Here is a search problem. For NbC (rock salt), at which biaxial strain in the (001) plane does the density come to 7.79 g/cm³ within 0.02 g/cm³? The runs use PBEsol in the unnamed plane-wave code. The available settings are limited to 0, +1, +2 and +3 %.

As a starting point we take 0 %, which gives 7.91 g/cm³.

The value so far is too high. Since stretching a crystal usually lowers its density, the next setting should be +2 %. It gives 7.65 g/cm³.

Using a linear estimate through the last two points gives about +0.9 %. The nearest setting is +1 %, and there the value is 7.78 g/cm³.

We are within the tolerance now, and the search stops.

The table below lists every run described above, in the order in which it was made.

```
strain (%)  density (g/cm³)
0                      7.91
2                      7.65
1                      7.78
```